The question here is at which pressure the density of BaSnSO2 (P4/mmm) reaches 6.460 g/cm³, within 0.020 g/cm³. We answer it with r2SCAN calculations in the unnamed code. The list of possible settings is short: 0, 2.5, 5 and 10 GPa. Nothing outside that list can be run.

The first run is at 0 GPa, and it gives 5.953 g/cm³. The value so far is too low. We know that pressure raises the density, so the next setting should be on the side this points to. That is 2.5 GPa, and it gives 6.094 g/cm³. Putting a straight line through the last two results puts the target at roughly 9.0 GPa. The closest setting is 10 GPa, and there we get 6.452 g/cm³. This result is close enough to the target of 6.460 g/cm³, which ends the search.

The table below lists every run from this section, in the order we ran them.

```
pressure (GPa)  density (g/cm³)
0                         5.953
2.5                       6.094
10                        6.452
```